Question: which of these 8 crystals of four elements reaches a band gap of 1.86 eV, within 0.10 eV? I answer it by calculating candidates one by one with PBE in GPAW 26.7.0 with local orbitals. I took the crystal structures from earlier relaxations with LDA. For every candidate the mean atomic mass is known beforehand:

<table>
<tr><th>candidate</th><th>structure</th><th>mean atomic mass (u)</th></tr>
<tr><td>Li2TaNbO6</td><td>C2/c</td><td>38</td></tr>
<tr><td>BaSrTi2O6</td><td>Cm</td><td>42</td></tr>
<tr><td>InCoCuAu</td><td>F-43m</td><td>109</td></tr>
<tr><td>Li2TaNbO6</td><td>C2</td><td>38</td></tr>
<tr><td>Li2TaNbO6</td><td>C2/m</td><td>38</td></tr>
<tr><td>AlGa5AsP5</td><td>Cm</td><td>50</td></tr>
<tr><td>BaCaTi2O6</td><td>Amm2</td><td>37</td></tr>
<tr><td>Hg2SnTeSe2</td><td>I4/mmm</td><td>134</td></tr>
</table>

Among crystals of four elements, a higher mean atomic mass has mostly gone with a smaller band gap in earlier results, and this guides my choice.

1. For BaCaTi2O6, my first candidate, I obtain 2.02 eV.
2. The result is above the target. Next I try BaSrTi2O6, whose mean atomic mass is higher (42 u), and obtain 1.89 eV.

With this I have found the crystal for the target of 1.86 eV after two runs.